Goal: a mean nearest-neighbour distance of 2.6742 Å, within 0.0300 Å, among 10 crystals of space group Immm. The mean nearest-neighbour distance comes from PBEsol calculations in GPAW, one candidate at a time.

For all candidates the mean atomic mass is known in advance:

| candidate | mean atomic mass (u) |
|---|---|
| Ti2CrN3 | 32 |
| Al2Cu | 39 |
| TiGe3O8 | 33 |
| NbVB4 | 31 |
| WMo3 | 118 |
| Hf2InN3 | 86 |
| CoNi2Si6 | 38 |
| Ca2PdO3 | 39 |
| Ag2PdO2 | 71 |
| Li9Bi2Sb | 50 |

The choice is guided by earlier results for crystals of space group Immm. In these, crystals with a higher mean atomic mass mostly also have a larger mean nearest-neighbour distance.

I start with Li9Bi2Sb, which gives 2.8432 Å.

Since the value is too high, a lower mean atomic mass is needed. CoNi2Si6 has 38 u and gives 2.3080 Å.

The value falls short, so I move to Al2Cu, where the mean atomic mass is higher (39 u). It gives 2.6771 Å.

That matches the target of 2.6742 Å, and the search stops after three runs.